This search looks for the pressure at which the lattice parameter a of ReO3 (ReO3 type) comes to 3.7382 Å, within 0.0030 Å. Each run uses optB88-vdW in CP2K 2026.2. Only the values 0, 5, 10 and 15 GPa can be sampled in the calculations.

The first run, at 0 GPa, gives 3.7611 Å. The last value was too high. It is known that pressure usually shortens the lattice parameters. This points to 10 GPa as the next setting. The run gave 3.7144 Å. A linear estimate from the last two runs puts the target near 4.9 GPa. The closest setting is 5 GPa. It gives 3.7367 Å. This meets the target of 3.7382 Å within the tolerance. The search ends.